### Searching among crystals that contain lead for a chosen formation energy

Which of 9 crystals that contain lead reaches a formation energy of −0.46 eV/atom, within 0.03 eV/atom? To answer this, I computed the formation energy of one candidate at a time with r2SCAN in VASP.

The volume per atom of every candidate is known from earlier calculations and is given in the following table.

```
candidate    structure  volume per atom (Å³)
Cd2Pb3Te5         C2/m                  32.2
ZrPbBi2O6         Pmm2                  17.5
Hg2Pb6Se5S3         Pm                  28.5
SiSn3Pb2            Cm                  34.4
HgPbSe2          P-4m2                  34.6
PbTe         NiAs type                  35.5
Pb4Te3Se          Pmmm                  33.6
Cd2SnPbP4          I-4                  26.3
PdPb3O4         I4/mmm                  16.1
```

Earlier results for crystals that contain lead show that those with a larger volume per atom mostly have a higher formation energy. I used this trend to guide the choice of candidates. I began with PdPb3O4 and found a formation energy of −0.89 eV/atom. That is too low. Moving to a larger volume per atom, I calculated ZrPbBi2O6, whose volume per atom is 17.5 Å³, and found −1.81 eV/atom. The calculation for ZrPbBi2O6 departs from the rule of thumb, moving away from the target. Other factors besides the volume per atom evidently play a role. I proceeded with the search. Since the result is below the target, the next candidate was PbTe, with a larger volume per atom of 35.5 Å³. This gave −0.47 eV/atom. With this result inside the tolerance, I identified this crystal as the one sought.